## Strain along [0001] under uniaxial stress required for a given phonon-limited resistivity at 300 K in Lu (hcp)

The strain along [0001] under uniaxial stress at which Lu (hcp) attains a phonon-limited resistivity at 300 K of 44.7 μΩ cm, within 0.7 μΩ cm, is sought through calculations with r2SCAN in the unnamed plane-wave code. The computed data cover only the settings -2, -1, 0, +1 and +2 %.

The first run, at 0 %, gives 51.3 μΩ cm.

This is too high, and the direction is not yet known, so a second run is made at +1 %, giving 55.4 μΩ cm.

A linear estimate places the target at about -1.6 %. The run at the nearest setting, -2 %, yields 44.9 μΩ cm.

The target of 44.7 μΩ cm is thus met within the tolerance.

All runs are summarized below in the order in which they were carried out.

```
strain (%),resistivity from phonons at 300 K (μΩ cm)
0,51.3
1,55.4
-2,44.9
```